The question was at which pressure the lattice parameter b of Zn5Cd3 (Pmm2) would come to 8.872 Å, with a tolerance of 0.010 Å. Calculations with PBEsol in GPAW 26.7.0 were used to answer it. Calculations were possible only at 0, 3, 6, 9 and 12 GPa, so the search was restricted to these settings.

Starting at 0 GPa, the calculation returned 9.095 Å. The result was too high, and it is known that pressure usually shortens the lattice parameters. The search therefore moved to 6 GPa, which gave 8.942 Å. Drawing a straight line through the last two results gave about 8.7 GPa for the target. The run at 9 GPa, the nearest possible setting, gave 8.871 Å. This was close enough to the target, and we stopped the search at that point.

For reference, the runs described above are given below in the order in which they were performed.

<table>
<tr><th>pressure (GPa)</th><th>b (Å)</th></tr>
<tr><td>0</td><td>9.095</td></tr>
<tr><td>6</td><td>8.942</td></tr>
<tr><td>9</td><td>8.871</td></tr>
</table>